Searching among crystals that contain scandium for a target volume per atom

The question in this section is which of 13 crystals that contain scandium has a volume per atom of 21.05 Å³, to within 0.50 Å³. The volume per atom was calculated one candidate at a time with PBEsol in Quantum ESPRESSO.

The mean atomic mass of each candidate is already known and is listed in the table below.

```
candidate           mean atomic mass (u)
Sc6FeSb2 (P-62m)                      63
Sc2CuAgCl8 (P-4)                      45
Sc2AsPO8 (I-4m2)                      27
Sc3BN4 (Pm)                           25
YScInN3 (C2/m)                        48
Y2Sc3N5 (C2/m)                        38
Sc3GeC2 (P6_3/mmc)                    39
Sc8Te3Se5 (Imm2)                      71
Sc2In2BN5 (R3m)                       40
Mg4Sc (I4/m)                          28
YScAlN3 (Cmmm)                        34
ScAlTl2F8 (I4/mmm)                    53
ScTi3O4 (Cmmm)                        32
```

In earlier results for crystals that contain scandium, the mean atomic mass and the volume per atom mostly rise together, with a higher mean atomic mass going with a larger volume per atom, and this guided the choice. I began with Sc3GeC2, which gives 15.08 Å³. As this is too low, a crystal with a higher mean atomic mass was needed, and ScAlTl2F8, at 53 u, gives 15.63 Å³. The value is below the target, so the next candidate has a higher mean atomic mass. This is Sc6FeSb2 (63 u), which gives 21.04 Å³. This is close enough to 21.05 Å³ to meet the tolerance, so this crystal is the one that was wanted.